The target is a maximum zone-centre phonon frequency without LO shift of 342.56 cm⁻¹ for CdZnS2 (P6_3mc), with a tolerance of 1.00 cm⁻¹. The setting varied is biaxial strain in the (10-10) plane, and each point is calculated with PBEsol in VASP. Calculations are available only at -2, -1, 0, +1 and +2 %.

A first calculation at 0 % returns 337.78 cm⁻¹. This is too low, and one run does not show which way to go. A second run at +1 % gives 332.77 cm⁻¹. By a linear estimate, the target lies at about -1.0 %. The next run uses -1 %, the nearest available, and gives 342.54 cm⁻¹. This meets the target within the tolerance, which ends the search.